**Matching a band gap specification within crystals that contain bismuth**

To find which of 12 crystals that contain bismuth reaches a band gap of 1.8 eV (within 0.1 eV), candidates were run one by one with HSE06 in VASP 6.6.1. Before these calculations, all structures were relaxed using PBEsol. For guidance, the table gives the already known mean atomic mass of every candidate.

\begin{tabular}{lrr}
\hline
candidate & structure & mean atomic mass (u) \\
\hline
Ca4BiSbO & I4mm & 72.44 \\
BiSb & wurtzite & 165.37 \\
NaBiSe2 & R-3m & 97.48 \\
PtBi2 & Pa-3 & 204.35 \\
Al2In2Bi3P & Pmm2 & 117.69 \\
AlBiS3 & R3c & 66.43 \\
Sr3BiAs & Pm-3m & 109.35 \\
AgBiTe2 & P4/mmm & 143.01 \\
RbK2BiCl6 & Fm-3m & 58.53 \\
In3BiO6 & R3 & 64.94 \\
Li2BiAsO6 & R3 & 39.38 \\
Ba2Sr2BiSb & Imm2 & 130.11 \\
\hline
\end{tabular}

Earlier results for crystals that contain bismuth show that those with a higher mean atomic mass mostly have a smaller band gap. This guides the choice of candidates.

In3BiO6 was calculated first and gives 2.9 eV.

With the result too high, the search moves to NaBiSe2, whose mean atomic mass is 97.48 u, a higher value. It yields 1.7 eV.

This is the crystal the search was looking for, so it ends here.